This entry searches 9 crystals of two elements for one with a minimum direct gap of 3.26 eV, allowing 0.09 eV. I calculate candidates in turn with WC, using GPAW 26.7.0. The following table shows the mean nearest-neighbour distance of the candidates, as obtained in earlier calculations.

| candidate | structure | mean nearest-neighbour distance (Å) |
|---|---|---|
| AlN | zinc blende | 1.8987 |
| GeC | zinc blende | 1.9843 |
| CaI2 | rutile | 3.0930 |
| Si5Ge3 | Amm2 | 2.3758 |
| AlP | zinc blende | 2.3700 |
| SiC | wurtzite | 1.8869 |
| AlAs | zinc blende | 2.4607 |
| ZnS | zinc blende | 2.3190 |
| WO3 | ReO3 type | 1.9013 |

The choice is guided by earlier results for crystals of two elements. In these, crystals with a larger mean nearest-neighbour distance mostly have a smaller minimum direct gap.

1. Starting with SiC, the minimum direct gap is 3.87 eV.
2. Above target. The next choice is GeC, with a larger mean nearest-neighbour distance of 1.9843 Å, giving 3.32 eV.

That matches the target of 3.26 eV, and the search stops after two runs.